At which biaxial strain in the (001) plane does the band gap of BaZr2PbO6 (Amm2) reach 3.110 eV, within 0.030 eV? I answer this with PBE calculations in Quantum ESPRESSO. For the structures themselves I relied on a prior relaxation with PBEsol. Runs are available at 0, +1.5, +3 and +4.5 % and at no other setting.

I start at 0 % and get 3.493 eV. My first run already used a setting at one end of the range, and its value came out too high. That leaves only settings on one side, so I try +1.5 % next. It gives 3.343 eV. According to a linear estimate from the last two runs, about +3.8 % should hit the target. The nearest available choice is +4.5 %. It yields 2.912 eV. By a straight line through the two most recent points, the target lies at about +3.1 %. At +3 %, the closest setting I can use, I get 3.126 eV. This is within the tolerance of the target, so I stop here after four runs.